The aim is the pressure at which Al3InAs4 (P2/m) has a lattice parameter a of 6.140 Å, within 0.007 Å. Runs with PET-OMAD-S in UPET are used to find it. Runs are available only at 0, 2.5, 5 and 7.5 GPa.

The run at 0 GPa comes first and gives 6.193 Å.

So far the value was too high. The next setting, 5 GPa, lies on the side indicated by the fact that pressure usually shortens the lattice parameters. Its result was 6.096 Å.

A straight line through the last two runs reaches the target at about 2.7 GPa. The nearest available setting, 2.5 GPa, gives 6.139 Å.

This lies within the tolerance of the target, so the search ends.